Matching a target mean nearest-neighbour distance in AlInP2 (R3m) through the biaxial strain in the (0001) plane

To find the biaxial strain in the (0001) plane at which the mean nearest-neighbour distance of AlInP2 (R3m) comes to 2.3757 Å (within 0.0020 Å), I ran PET-OMAD-S calculations in UPET. As for the grid, it covers -4.5, -3, -1.5 and 0 % and nothing in between, since no other settings could be run.

The first run, at 0 %, gives 2.4087 Å. Here the physics helps: stretching a crystal usually moves its atoms apart. With the current value too high, the search moves to -1.5 %, giving 2.3978 Å. From a linear estimate through the last two runs, the target should be near -4.5 %. The closest available setting, -4.5 %, gives 2.3762 Å. That is within tolerance of the target, so the search stops here.